Among 12 crystals of three elements, one is sought whose longitudinal speed of sound lies within 0.10 km/s of 3.96 km/s. The longitudinal speed of sound is obtained candidate by candidate from PBE+D3 calculations in CP2K.

The following table gives, for each candidate, the mean nearest-neighbour distance as found in earlier calculations.

```json
[
  {"candidate": "BaSeS (Cc)", "mean nearest-neighbour distance (Å)": 2.60},
  {"candidate": "ZnSnN2 (P-4m2)", "mean nearest-neighbour distance (Å)": 2.08},
  {"candidate": "GaGeSn2 (Cm)", "mean nearest-neighbour distance (Å)": 2.77},
  {"candidate": "Li2CdCl4 (spinel)", "mean nearest-neighbour distance (Å)": 2.51},
  {"candidate": "GaAgTe2 (I-42d)", "mean nearest-neighbour distance (Å)": 2.69},
  {"candidate": "MgCd3O4 (Pm-3m)", "mean nearest-neighbour distance (Å)": 2.34},
  {"candidate": "Cd2TeS (P3m1)", "mean nearest-neighbour distance (Å)": 2.63},
  {"candidate": "Ga4SbP3 (P-43m)", "mean nearest-neighbour distance (Å)": 2.43},
  {"candidate": "MgCdO2 (P4/mmm)", "mean nearest-neighbour distance (Å)": 2.29},
  {"candidate": "LiSbTe2 (R-3m)", "mean nearest-neighbour distance (Å)": 3.02},
  {"candidate": "ZnHg2Te3 (I-4m2)", "mean nearest-neighbour distance (Å)": 2.76},
  {"candidate": "TeSO6 (R-3)", "mean nearest-neighbour distance (Å)": 1.72}
]
```

Among crystals of three elements, a larger mean nearest-neighbour distance has mostly gone with a lower longitudinal speed of sound in earlier results, and the choice is guided by this.

Starting with LiSbTe2, one obtains 3.48 km/s. With the result below the target, GaGeSn2 follows, having a mean nearest-neighbour distance of 2.77 Å, which is smaller. Its result is 3.45 km/s. With GaGeSn2, the search moves away from the target despite the rule of thumb, indicating that more than the mean nearest-neighbour distance matters. With the result below the target, Cd2TeS follows, having a mean nearest-neighbour distance of 2.63 Å, which is smaller. Its result is 3.37 km/s. The value for Cd2TeS departs from the target rather than approaching it, so the mean nearest-neighbour distance is only a partial guide. With the result below the target, Li2CdCl4 follows, having a mean nearest-neighbour distance of 2.51 Å, which is smaller. Its result is 3.94 km/s. That result is within the tolerance, and this crystal is therefore the one sought.